This section asks what strain along [100] under uniaxial stress brings the density of Ta3SbO10 (Pm) to 6.041 g/cm³. A tolerance of 0.008 g/cm³ applies, and the calculations use PBEsol in VASP 6.6.1. Runs can be carried out at -3, -2, -1 and 0 %, and at no other setting.

At 0 %, the first calculation gives 5.893 g/cm³.
So far the value is too low. The relevant fact is that stretching a crystal usually lowers its density. Accordingly, -2 % is tried next. Its result is 5.993 g/cm³.
Drawing a straight line through the two latest points places the target near -3.0 %. The run is made at -3 %, the nearest available setting, and gives 6.045 g/cm³.
With this value the target is reached within the tolerance. The search is complete.